### The density of GeO2 (rutile) as a function of biaxial strain in the (100) plane

Using PBEsol in Quantum ESPRESSO, we looked for the biaxial strain in the (100) plane at which the density of GeO2 (rutile) comes to 6.187 g/cm³, allowing a deviation of 0.008 g/cm³. The available runs are restricted to -1, 0, +1 and +2 %, and intermediate settings were not computed.

The search began at +2 %, where the value is 6.028 g/cm³. Given that stretching a crystal usually lowers its density, a value that is too low points toward +1 %, and the run there gave 6.083 g/cm³.

From a straight line through the two latest points, the target should lie at about -0.9 %. The closest setting, -1 %, gives 6.183 g/cm³. The target, 6.187 g/cm³, is thus reached within the tolerance after three runs, and the search ends.